Searching crystals that contain bromine for a chosen volume per atom

This search goes through 13 crystals that contain bromine to find one with a volume per atom of 40.96 Å³, within 0.90 Å³. The volume per atom is calculated with PBE in GPAW, one candidate at a time.

To guide the choice, the table below gives the known mean atomic mass for every candidate.

```
candidate       structure  mean atomic mass (u)
KTiPBr2             P-6m2                    56
Rb2CaZnBr6          Fm-3m                    76
CsTlBr3             Fm-3m                   115
NaBiBr2F2            P4mm                    72
Cd3Br4F2           I4/mmm                    77
V5P4Br4                Cm                    54
LiCrAsBr             P3m1                    53
Cs2SnPbBr6         P4/mmm                   107
PbSbBrO2             I4mm                    88
Bi4AsBrO4            C2/m                   105
Cs4CaSn2PbBr12     I4/mmm                    99
Cu2BrN              P-4m2                    55
KInBr2              P-3m1                    78
```

For crystals that contain bromine, earlier results show a common pattern: when the mean atomic mass is higher, the volume per atom is mostly larger as well. Let's use that to pick candidates.

1. As a first try, KInBr2 gives 37.77 Å³.
2. Because the result is too low, we choose PbSbBrO2, whose mean atomic mass of 88 u is higher. Its result is 20.47 Å³.
3. This time the rule of thumb did not hold: PbSbBrO2 took us further from the target. Clearly the mean atomic mass is not the only factor, so we go on. Because the result is too low, we choose CsTlBr3, whose mean atomic mass of 115 u is higher. Its result is 41.61 Å³.

This is the crystal we were looking for, so the search is finished.